Target: a minimum optical phonon frequency of 129 cm⁻¹, with a tolerance of 3 cm⁻¹. Candidates: 11 crystals of three elements. Each is calculated in turn with PBEsol+D3 in GPAW.

Earlier calculations give the following values of mean nearest-neighbour distance for the candidates:

```
candidate         structure  mean nearest-neighbour distance (Å)
CsZnCl3    cubic perovskite                                 2.67
GaAlP2                P-4m2                                 2.36
GaInS2                  R3m                                 2.42
GaIn2P3               I-4m2                                 2.45
GaInSe2                 R3m                                 2.54
NaBeSb             P6_3/mmc                                 2.67
AlSbAs2               P-4m2                                 2.53
In2BiAs               P-4m2                                 2.71
GaAlAs2               P-4m2                                 2.45
BaSnO3     cubic perovskite                                 2.23
Al3AsP2                P3m1                                 2.37
```

The choice is guided by earlier results for crystals of three elements, where a larger mean nearest-neighbour distance mostly went along with a lower minimum optical phonon frequency. The first candidate is GaIn2P3, with a minimum optical phonon frequency of 59 cm⁻¹. That's too low, so next is a crystal with a smaller mean nearest-neighbour distance: BaSnO3, at 2.23 Å. It gives 128 cm⁻¹. The value is within the tolerance, so the search ends with this crystal after two runs.